Searching crystals of three elements for a chosen maximum zone-centre phonon frequency without LO shift

The task is to find which of 11 crystals of three elements comes to a maximum zone-centre phonon frequency without LO shift of 405.74 cm⁻¹, allowing 20.00 cm⁻¹. The candidates are calculated with MACE-MPA-0 in MACE, one at a time.

Earlier calculations give the bulk modulus for every candidate, as shown in the following table.

```
candidate,structure,bulk modulus (GPa)
CoRuSi4,C2/m,167.34
In2AuSb3,P-3m1,43.21
LiAuTe4,P2/c,23.56
Ti3NbO8,C222,136.51
TaAlB4,Pmmm,278.41
AlInP2,R3m,84.33
SrCuN,P6_3/mmc,79.13
NbVSi2,Pmmm,181.48
Zr2HfN3,C2/m,258.97
TiAlRh,P3m1,100.10
Mn2CoNi,P4/mmm,161.29
```

Among crystals of three elements, a higher bulk modulus has mostly been found together with a higher maximum zone-centre phonon frequency without LO shift in earlier results, so this helped decide which candidate to try next.

Zr2HfN3 is calculated first, with a result of 487.88 cm⁻¹.

The result lies above the target, so NbVSi2 is tried next, as its bulk modulus is lower (181.48 GPa). It gives 390.00 cm⁻¹.

The result is within the tolerance, which means this crystal is the answer, found after two runs.